**Selecting from films that contain barium by ionisation energy**

Among 13 films that contain barium, one with an ionisation energy of 5.8 eV (tolerance 0.1 eV) is sought. Candidates are calculated one after the other with PBE in VASP 6.6.1. Earlier calculations provide the band gap for every candidate, as summarised below.

| candidate | crystal structure | film | band gap (eV) |
|---|---|---|---|
| BaI2(010) | Pnma | 10.9 Å | 4.131 |
| BaYbPBr(11-20) | R3m | 8.9 Å | 1.204 |
| BaAgO2(001) | Cmcm | 4.4 Å | 0.225 |
| BaCuP(11-20) | P6_3/mmc | 6.3 Å | 0.358 |
| BaSrZrHfO6(100) | I-4 | 11.7 Å | 3.643 |
| Ba2TiO4(001) | I4/mmm | 20.2 Å | 1.813 |
| Ba2AgAuBi2(11-20) | P-6m2 | 5.0 Å | 0.701 |
| BaWO4(001) | I4_1/a | 6.5 Å | 4.573 |
| BaCd2As2(10-11) | P-3m1 | 3.5 Å | 0.920 |
| BaCdSbF(100) | P4/nmm | 7.0 Å | 0.463 |
| BaMg2Sb2(10-11) | P-3m1 | 14.9 Å | 0.788 |
| BaCd2P2(10-11) | P-3m1 | 10.3 Å | 0.978 |
| BaCaZr2O6(100) | Imm2 | 8.9 Å | 3.526 |

Earlier results for films that contain barium show that those with a larger band gap mostly have a higher ionisation energy. This guides the choice of the next candidate. For BaAgO2(001), the first crystal calculated, the result is 4.3 eV. The result lies below the target. We therefore move to a larger band gap and calculate Ba2TiO4(001) (1.813 eV), which yields 3.2 eV. For Ba2TiO4(001) the value moved the wrong way, which shows that the band gap is not the only factor. The search continues from here. Since the value is too low, the next candidate is BaWO4(001), with a larger band gap of 4.573 eV. Its result is 6.8 eV. A straight line through the last two results places the target at a band gap of about 3.806 eV. The closest remaining candidate is BaSrZrHfO6(100) (3.643 eV), which gives 5.8 eV. It matches the target of 5.8 eV within the tolerance, and the search stops after four runs.